The question was which of these 10 crystals that contain bismuth has a band gap of 1.744 eV, give or take 0.200 eV. I ran the candidates one by one with B3LYP in VASP. The structures were relaxed with PBEsol before these calculations. For guidance I used the mean atomic mass, which is known for all of them:

| candidate | structure | mean atomic mass (u) |
|---|---|---|
| BiSbO4 | P2_1/c | 65.8 |
| Cs2CuBiBr6 | Fm-3m | 101.8 |
| TaNb3Bi2As2 | Cm | 128.4 |
| Na3Bi | Fm-3m | 69.5 |
| BiSbTe2S | Pm | 123.6 |
| BiVO4 | I4_1/amd | 54.0 |
| BiF3 | P6_3/mmc | 66.5 |
| AlGaBi2O6 | R3 | 61.1 |
| RbBiTe2 | R-3m | 137.4 |
| ScAlBi2O6 | P-6m2 | 58.6 |

The choice follows a trend seen for crystals that contain bismuth: where the mean atomic mass is higher, the band gap is mostly smaller.

The first candidate was BiVO4. Its band gap came out at 4.002 eV. Too high. Next was Cs2CuBiBr6, with a higher mean atomic mass of 101.8 u. The result was 1.964 eV. That is too high, so I picked a crystal with a higher mean atomic mass: BiSbTe2S, at 123.6 u. It gave 1.048 eV. The search came up empty after three runs. For a target of 1.744 eV, the results and the search rule say the mean atomic mass should lie between 101.8 u and 123.6 u. No untried candidate does. Cs2CuBiBr6 was the closest, at 1.964 eV.